Question: at which shear strain between [1-100] and [11-20] does the mean nearest-neighbour distance of Co4Cu3 (P3m1) reach 2.437 Å, within 0.001 Å? Calculations with PET-OMat-S in UPET 0.3.1 are used to answer it. Runs are available only at 0, +1.5, +3 and +4.5 %.

The first run, at 0 %, gives 2.464 Å. Run one was made at the end of the range and returned too high a value. That leaves settings on one side only. +1.5 % comes next and gives 2.455 Å. A straight line through the last two runs reaches the target at about +4.5 %. The nearest available setting is +4.5 %, which gives 2.438 Å. Since this is within tolerance, the search ends after three runs.

All runs described above are listed below in the order they were made.

| strain (%) | mean nearest-neighbour distance (Å) |
|---|---|
| 0 | 2.464 |
| 1.5 | 2.455 |
| 4.5 | 2.438 |